Strain along [0001] under uniaxial stress required for a given volume per atom of Ru4Si3Ge (R3)

Calculations with PBE in CP2K 2026.2 determine which strain along [0001] under uniaxial stress brings the volume per atom of Ru4Si3Ge (R3) to 13.634 Å³, within 0.010 Å³. The available settings are restricted to -1.5, -0.75, 0, +0.75 and +1.5 %.

The first run, at +0.75 %, gives 13.792 Å³.

-0.75 % is chosen next because the value so far is too high and stretching a crystal usually gives it more volume. It gives 13.681 Å³.

The last two runs define a straight line that meets the target at about -1.39 %. At -1.5 %, the nearest setting available, the result is 13.627 Å³.

This is within the tolerance of the target, and the search stops after three runs.